**Search over pressure for a chosen band gap of BaCaTi2O6 (P4/mmm)**

The band gap of BaCaTi2O6 (P4/mmm) depends on the pressure. The aim is a value of 3.986 eV, within 0.008 eV. The runs use GLLB-SC in GPAW 26.7.0. Atomic positions and cells were relaxed beforehand with r2SCAN. Calculations are available only at 0, 4, 8 and 12 GPa.

At 0 GPa, the first run gives 3.866 eV. The first run used an extreme setting. Its value was too low. Only settings on one side remain. The next run uses 8 GPa. It gives 3.983 eV. With 3.983 eV, the run at 8 GPa is within the tolerance. The search ends here.